To establish the strain along [0001] under uniaxial stress that gives ZnCdSiGeO6 (R3) a band gap of 4.05 eV, within 0.01 eV, a series of HSE06@PBE calculations is run in GPAW. Prior to these calculations, the structures had been relaxed with r2SCAN. Calculations are available only at 0, +1, +2 and +3 %.

Starting at 0 %, the calculation gives 4.21 eV. A value that is too high at the very edge of the range leaves only one direction open. Accordingly, +2 % is tried next, with a result of 4.07 eV. Since the previous step went the right way but fell short, the next setting lies further on, at +3 %. It gives 4.01 eV. Between the neighbouring settings +2 % and +3 % the result passes through 4.05 eV, but neither setting gives a value within the tolerance. The closest result, 4.07 eV, belongs to +2 %. A linear estimate places the target at about +2.3 %.